Which of 10 crystals that contain cadmium has an effective electron mass of 0.07 mₑ within 0.01 mₑ? To answer this, candidates were calculated one after another using r2SCAN as implemented in VASP. Earlier calculations provide the band gap for every candidate. These values are collected in the following table.

\begin{tabular}{lr}
\hline
candidate & band gap (eV) \\
\hline
Cd2SiGeP4 (I-4) & 1.6 \\
Zn3CdTeSe2S (Pmm2) & 1.4 \\
ZnCd2Te3 (Pm) & 1.2 \\
ZnCdSiGeO6 (Pc) & 2.9 \\
Cd4HgTe4Se (P1) & 0.7 \\
BaSrCd4As4 (P-3m1) & 0.7 \\
ZnCd4SeS4 (Cm) & 1.4 \\
Cd6SeS5 (Cm) & 1.5 \\
ZnCdSn4O10 (Amm2) & 1.3 \\
ZnCd4Se2S3 (Imm2) & 1.2 \\
\hline
\end{tabular}

Previous results for crystals that contain cadmium show a general tendency for the effective electron mass to be larger when the band gap is larger, and candidates were chosen with this in mind.

For ZnCdSn4O10, taken first, the result is 0.23 mₑ. Since the result is too high, a candidate with a smaller band gap was selected, namely Cd4HgTe4Se (0.7 eV), which gives 0.07 mₑ. This is the crystal sought, identified after two runs.